The task was to determine at which strain along [1-100] under uniaxial stress ScGa2InO6 (R3) has a band gap of 2.779 eV to within 0.004 eV. I answered it with PBEsol runs in VASP. Calculations can be carried out at -2, -1, 0, +1 and +2 % and at no other setting.

I started at 0 % and obtained 2.770 eV. With the value too low and only one run done, I chose +2 % as a probe. It gave 2.675 eV. I reversed the direction after that step and ran -1 %. The result was 2.789 eV. I found no setting that gives 2.779 eV within the tolerance. The settings -1 % and 0 % are adjacent, and their results lie on either side of the target without reaching it. Of the two, 0 % comes closest with 2.770 eV. Interpolating linearly, the target would be reached at about -0.5 %.